## Search among crystals that contain gallium for a given mean nearest-neighbour distance

Among 8 crystals that contain gallium, one with a mean nearest-neighbour distance of 1.879 Å, within 0.020 Å, is sought. The mean nearest-neighbour distance is obtained with LDA in VASP 6.6.1, one candidate per run. The candidates and their known mean atomic mass are as follows.

| candidate | mean atomic mass (u) |
|---|---|
| GaInO2 (P6_3/mmc) | 54 |
| GaCuO2 (R3m) | 41 |
| Al4GaSb5 (Imm2) | 79 |
| NbVGa6 (C2/m) | 70 |
| Y6AlGaN8 (C2/m) | 46 |
| GaAuSeS (P3m1) | 94 |
| Sc4GaN5 (R-3m) | 32 |
| Ga6AsP5 (P-4m2) | 54 |

Earlier results for crystals that contain gallium show that those with a higher mean atomic mass mostly have a larger mean nearest-neighbour distance. This guides the choice of the next candidate. GaInO2 is calculated first and gives 2.046 Å. Above target. Next is GaCuO2, chosen for its lower mean atomic mass (41 u), with the result 1.882 Å. The value falls inside the tolerance. This is the crystal the search was for.